Target: band gap of ScAlO3 (Pnma) equal to 4.441 eV, within 0.030 eV. The biaxial strain in the (010) plane needed is found from LDA calculations in CP2K 2026.2. Relaxation of the structures had been done with PBEsol in advance. Runs are possible only at the following settings: -1.5, -0.75, 0, +0.75 and +1.5 %.

A first run at 0 % gives 4.561 eV.

Too high, but one run does not show which way to go. At −1.5 %, 4.814 eV is obtained.

A straight line through the last two runs reaches the target at about +0.71 %. The nearest available setting, +0.75 %, gives 4.432 eV.

The result lies within the tolerance of the target, so the search was ended after three runs.